The search covers 14 crystals that contain tellurium. The goal is an effective hole mass of 0.7 mₑ, within 0.1 mₑ. One by one, candidates get an LDA calculation in GPAW. These calculations start from structures that were already relaxed with PBEsol. Past calculations have worked out the band gap for each of these crystals. The table below collects them.

| candidate | band gap (eV) |
|---|---|
| Cd6TeSe3S2 (P31m) | 0.597 |
| CdTeO4 (Pmn2_1) | 1.050 |
| AlInCu2Te4 (I-4) | 0.434 |
| AuBiTe2O8 (P2) | 0.845 |
| Ag2Bi2TeSCl4 (Amm2) | 1.293 |
| Li2AlGaTe4 (I-4) | 1.728 |
| MgZnCd2Te4 (Cm) | 0.901 |
| AlCd2AgTe4 (I-42m) | 0.726 |
| PbPTe3 (P2_1/c) | 0.419 |
| MgZnCdTe3 (P6_3mc) | 0.859 |
| KLiMgTe2 (I-4m2) | 1.936 |
| Cd3Te2S (I-4m2) | 0.362 |
| RbLuTe2 (R-3m) | 1.136 |
| Al6TeO12 (R-3) | 3.365 |

Earlier results give a useful hint, at least for crystals that contain tellurium. The band gaps and effective hole masses mostly move together. So a candidate with a larger band gap likely has a larger effective hole mass.

For RbLuTe2, the first candidate, the effective hole mass is 0.3 mₑ. To bring the value up, we need a larger band gap. Li2AlGaTe4 has 1.728 eV and gives 0.4 mₑ. The result is below the target. We turn to a crystal with a larger band gap: KLiMgTe2, at 1.936 eV. Its result is 0.7 mₑ. So the search has found its crystal. It took three runs.